The question is at which shear strain between [001] and [110] the minimum direct gap of InP (zinc blende) comes to 0.383 eV, within 0.010 eV. It was answered by calculations with optB86b-vdW using VASP. Results can be obtained at 0, +2.25, +4.5 and +6.75 %, and at no other settings.

The search was begun at 0 %, where 0.461 eV was obtained. Since the first run, at the outermost setting, gave too high a value, only one direction was left open. Accordingly, +2.25 % was examined next, and 0.387 eV was obtained. This result is within the tolerance, so the search was concluded.